## Selecting a crystal with a target Debye temperature from crystals that contain zinc

From 13 crystals that contain zinc, a crystal with a Debye temperature of 329.8 K, within 7.0 K, was sought. Each candidate was calculated individually with PET-MAD-S 1.6 in UPET 0.3.1.

Values of the volume per atom from earlier calculations are given for all candidates in the table that follows.

```
candidate     structure  volume per atom (Å³)
ZnCd3SeS3            Pm                24.637
Zn2BeS3            P3m1                17.856
ZnHg2Te2Se         Imm2                30.962
Mg2Zn3SeS4        I-4m2                21.403
Mg2Zn4Se3S3        P3m1                22.191
Ca2ZnAg            Amm2                26.575
Zn4TeSeS2            Pm                22.486
ZnSiSbAs     I2_12_12_1                24.435
Zn3HgTeSe3           Cm                25.809
LiZnPTe4            I-4                31.487
ZnCdSi2As4          I-4                22.727
Zn3Te2Se           P3m1                26.566
Zn3Cd2PbSe6          Cm                26.073
```

Earlier results for crystals that contain zinc showed that those with a larger volume per atom mostly had a lower Debye temperature. This guided the choice of candidates. A first calculation for ZnHg2Te2Se yielded a Debye temperature of 163.1 K. The result was too low, so a crystal with a smaller volume per atom was chosen next: Zn4TeSeS2, with a volume per atom of 22.486 Å³. It gave 286.8 K. The next candidate, Mg2Zn3SeS4, was chosen for its smaller volume per atom of 21.403 Å³, because the previous value was too low. It gave 331.0 K. This crystal met the requirement, and the search ended after three runs.